At which biaxial strain in the (001) plane does Ag3Sn (Pmmn) reach a strain normal to the plane of 2.304 %, within 0.200 %? We determine this by MACE-MPA-0 calculations with MACE 0.3.16. No settings other than -2, -1, +1 and +2 % can be used for a run.

Run 1 is made at +1 %. Result: -1.110 %. Known from physics: a crystal that is stretched in a plane usually gets thinner across it. With the current value too low, the search moves to -1 % and obtains 1.174 %.

Drawing a straight line through the last two results, we expect the target near -2.0 %. The closest setting we can use is -2 %. It gives 2.434 %. Since this value is within the tolerance, we stop here, after three runs.

The following table summarises the runs in the sequence in which they were performed.

| strain (%) | normal strain (%) |
|---|---|
| 1 | -1.110 |
| -1 | 1.174 |
| -2 | 2.434 |